We want to find which of 17 crystals of three elements has a minimum direct gap of 0.54 eV, within 0.10 eV. We calculate the minimum direct gap for one candidate at a time with PBE in CP2K 2026.2. The crystal structures come from an earlier relaxation with r2SCAN. For every candidate, the mean atomic mass is already known. The table shows these values.

```
candidate     structure  mean atomic mass (u)
BaNa2S2           P-3m1                    49
Si7GeC8            P3m1                    23
NaSbO3              R-3                    39
Y3In4N7            C2/m                    59
ScAuSn     half-Heusler                   120
KMgBi            P4/nmm                    91
ZrSiO4             P321                    31
AgNbO3              R3c                    50
Rb2SiF6           Fm-3m                    35
Ba3Zr2O7         I4/mmm                    59
BaSi6N8            Imm2                    28
Rb3NbO8           I-42m                    40
Hf3SnO8            Cmmm                    65
AlGa3O6              R3                    33
Ge3N2O3          Cmc2_1                    37
HfSiO4             Pmma                    45
SiGeO4             Pmma                    27
```

Among crystals of three elements, a higher mean atomic mass mostly goes with a smaller minimum direct gap, according to earlier results. This guides which candidate I pick next.

We begin the search with BaNa2S2. Its minimum direct gap comes out as 2.91 eV. With the result above the target, we turn to a higher mean atomic mass. The candidate Hf3SnO8 has a mean atomic mass of 65 u and gives 2.25 eV. Since the last value is too high, the next candidate is KMgBi, with a higher mean atomic mass of 91 u. We obtain 0.51 eV. The result falls within the tolerance, so this is the crystal the search is after.